The target is a Fermi velocity of 8.258 ×10⁵ m/s for Li (bcc), within 0.010 ×10⁵ m/s. The setting to vary is pressure. Each run uses PBE in VASP 6.6.1. The settings at which a calculation may be performed are restricted to 0, 1, 2 and 4 GPa.

The first result is 8.155 ×10⁵ m/s. It comes from the run at 4 GPa. The first value was too low. It came from a setting at the end of the range. Every other setting lies on the same side. We try 1 GPa and get 8.300 ×10⁵ m/s. The last two runs give a straight line. That line hits the target at roughly 1.9 GPa. So the next run is at 2 GPa. It yields 8.251 ×10⁵ m/s. This is within the tolerance. The search ends here.